The question here is which of 10 crystals that contain bromine has a band gap of 4.536 eV, to within 0.200 eV. I calculated the band gap of the candidates one after another with WC, using Quantum ESPRESSO 7.5. The crystal structures were relaxed beforehand with PBEsol. The following table lists the mean atomic mass, already known for every candidate.

| candidate | structure | mean atomic mass (u) |
|---|---|---|
| RbTlBr4 | P2_1/c | 101.6 |
| Zn2Hg2P2BrCl | P3m1 | 88.7 |
| Ni2BrN | P-4m2 | 52.8 |
| Li3BrCl2 | Immm | 28.6 |
| Na5LiBr2Cl4 | C2 | 35.3 |
| Rb2SnBr6 | Fm-3m | 85.5 |
| In2IBr | Amm2 | 109.1 |
| Bi4BrNO4 | C2/m | 99.4 |
| BaBrF | P4/nmm | 78.7 |
| BaPbBr6 | R-3m | 103.0 |

The choice of candidates was guided by earlier results for crystals that contain bromine, in which a higher mean atomic mass was mostly accompanied by a smaller band gap.

The search opened with In2IBr, which yielded 0.675 eV. The result lies below the target, which calls for a lower mean atomic mass. I took Ni2BrN, at 52.8 u, and its calculation gave 0.000 eV. The calculation for Ni2BrN departs from the rule of thumb, moving away from the target. Other factors besides the mean atomic mass evidently play a role. I proceeded with the search. Since the result is below the target, the next candidate was Li3BrCl2, with a lower mean atomic mass of 28.6 u. This gave 5.373 eV. A linear estimate from the last two results places the target near a mean atomic mass of 32.4 u. The nearest remaining candidate is Na5LiBr2Cl4, with 35.3 u, which gave 4.514 eV. This crystal is therefore the one I was looking for.